We look for the pressure that brings the volume per atom of AlP (zinc blende) to 19.33 Å³, within 0.06 Å³, calculating each setting with r2SCAN in VASP 6.6.1. The settings available for the runs are 0, 1.5, 3 and 6 GPa, and no others.

The search opens with a run at 0 GPa, which gives 20.49 Å³.

So far the result is too high. We know that pressure lowers the volume per atom, so the next run uses 3 GPa. It gives 19.86 Å³.

The linear estimate from the last two runs puts the target near 5.5 GPa. We run at 6 GPa, the closest setting available, and get 19.32 Å³.

The value lies within the tolerance of the target, so no further runs are needed.